**Looking through crystals of space group P-4m2 that contain nitrogen for the right maximum zone-centre phonon frequency without LO shift**

Target: a maximum zone-centre phonon frequency without LO shift of 473.80 cm⁻¹, within 20.00 cm⁻¹, among 8 crystals of space group P-4m2 that contain nitrogen. Each candidate is calculated separately with r2SCAN in the unnamed code. From earlier calculations, the mean nearest-neighbour distance of each candidate is already known:

```
candidate  mean nearest-neighbour distance (Å)
In2PN                                   2.3023
B2PN                                    1.7377
Ga2AsN                                  2.1375
Al2PN                                   2.0625
In2SbN                                  2.3897
Ga4P3N                                  2.2330
InAlN2                                  1.9753
B2AsN                                   1.7819
```

Guide for the choice: in earlier results for crystals of space group P-4m2 that contain nitrogen, those with a larger mean nearest-neighbour distance mostly have a lower maximum zone-centre phonon frequency without LO shift. First candidate: InAlN2. Its maximum zone-centre phonon frequency without LO shift comes out at 647.58 cm⁻¹. That's too high, so next is a crystal with a larger mean nearest-neighbour distance: Ga2AsN, at 2.1375 Å. It gives 469.72 cm⁻¹. That matches the target of 473.80 cm⁻¹, and the search is done after two runs.